### Search over biaxial strain in the (0001) plane for a target mean nearest-neighbour distance of Cd4Te2SeS (P3m1)

The task is to find the biaxial strain in the (0001) plane at which the mean nearest-neighbour distance of Cd4Te2SeS (P3m1) reaches 2.6651 Å, within 0.0010 Å. This is determined by calculations with WC in Quantum ESPRESSO. Runs are limited to -1.5, -0.75, 0, +0.75 and +1.5 %.

A first calculation at 0 % yields 2.6544 Å. Stretching a crystal usually moves its atoms apart, and the value so far is too low. The next run accordingly uses +0.75 % and yields 2.6597 Å.

A linear estimate from the last two points puts the target near +1.51 %. The run at +1.5 %, the closest available setting, gives 2.6648 Å. The deviation from the target is within the tolerance, which ends the search.